The question here is which of 10 crystals that contain lead has a density of states near the Fermi level of 0.22 states/eV per atom, within 0.02 states/eV per atom. The density of states near the Fermi level is calculated for one candidate at a time with PBE in PySCF.

Already known for all candidates, the mean atomic mass is collected in the table below.

```
candidate,structure,mean atomic mass (u)
SiGe4Pb3,P3m1,118
PbBi,CsCl type,208
CdPbS2,P4/mmm,96
SiGe2Pb,R3m,95
Ge7Pb,P3m1,89
GeSn2Pb3,P3m1,155
PbBi,C2/m,208
GePb2,P-3m1,162
GeSn2Pb,P3m1,129
Cu2PbAsP,P4mm,88
```

The choice of the next candidate draws on earlier results for crystals that contain lead: there, a higher mean atomic mass mostly accompanies a higher density of states near the Fermi level.

For GeSn2Pb3, the first candidate, the density of states near the Fermi level comes out as 0.19 states/eV per atom. With the value too low, GePb2 follows, having a higher mean atomic mass of 162 u. It gives 0.22 states/eV per atom. With this result inside the tolerance, the search among crystals ends after two runs.